The question addressed is at which pressure the density of PtMo3 (Pm-3n) comes to 13.47 g/cm³, within 0.04 g/cm³. It is answered with mBEEF calculations in VASP 6.6.1. Calculations can be carried out at 0, 5, 10 and 20 GPa and at no other settings.

The first run, at 10 GPa, gives 13.70 g/cm³. Because pressure raises the density, and the value so far is too high, the search was moved to 0 GPa. A value of 13.26 g/cm³ was found.

From a straight line through the two most recent results, the target is expected near 4.8 GPa. At 5 GPa, the closest available setting, 13.49 g/cm³ is obtained. This lies within the tolerance of the target, and the search is stopped here.